For TaNbN (P31m), we look for the share of Nb replaced by Zr that brings the lattice parameter c to 4.978 Å, within 0.006 Å. Each run uses r2SCAN in VASP. The runs are limited to 0, 33.3, 66.7 and 100 %, and nothing in between.

The first run, at 100 %, gives 5.065 Å. Starting at an end of the range, we get a value that is too high. That leaves one direction to search in. 66.7 % comes next and gives 5.034 Å.

We take a linear estimate through the last two runs: about 7 %. The nearest available setting, 0 %, gives 4.961 Å. We now have the target between 0 % and 66.7 %, so the next run is at 33.3 %. It gives 4.990 Å. The results for the neighbouring settings 0 % and 33.3 % straddle 4.978 Å, but neither comes within the tolerance. 33.3 % is the closer of the two and gives 4.990 Å. Joining the two results with a straight line, we reach 4.978 Å at about 20 %.